For Si4SnC5 (I-4m2), we vary the pressure until the lattice parameter c matches 22.056 Å to within 0.020 Å, calculated with PBEsol in the unnamed code. No setting other than 0, 5, 10 and 15 GPa can be sampled.

A first calculation at 0 GPa returns 22.545 Å. 10 GPa is chosen next because the value is too high and pressure usually shortens the lattice parameters. This run gives 22.199 Å.

A linear estimate from the last two points places the target near 14.1 GPa. We run the closest setting, 15 GPa, and obtain 22.047 Å. The result is close enough to the target of 22.056 Å, so no further runs are needed.